Among 12 crystals that contain cadmium, the one with a bulk modulus of 42.58 GPa, within 3.00 GPa, was sought by calculating one candidate after another with SevenNet-l3i5 in SevenNet. The following table gathers the mean nearest-neighbour distance of the candidates, taken from earlier calculations.

```
candidate	structure	mean nearest-neighbour distance (Å)
Mn2Cd2Te3Se	P3m1	2.88
Zn2Cd2Te2SeS	Amm2	2.56
Sr4MgCdSi4O14	P-4	1.82
Cd2Si2Sb3As	C2	2.56
LiDy4Cd2Fe	R-3m	2.90
Zn2Cd2Se3S	Pm	2.48
AlInCdO4	R3m	2.02
ZnCdSn2O4	P4/mmm	2.41
CdAu10Sn	C2	2.90
ZnCdO2	P-4m2	2.07
MnCd2SeS2	P3m1	2.54
Zn2Cd3Te5	R3m	2.77
```

The choice of candidates was guided by a trend seen earlier for crystals that contain cadmium: where the mean nearest-neighbour distance is larger, the bulk modulus is mostly lower.

For Mn2Cd2Te3Se, the first candidate, the calculated bulk modulus is 48.45 GPa.

Since the result lies above the target, the next candidate has a larger mean nearest-neighbour distance. It is LiDy4Cd2Fe, at 2.90 Å, and it gives 43.19 GPa.

The value is close enough to 42.58 GPa to identify this crystal as the one sought, after two runs.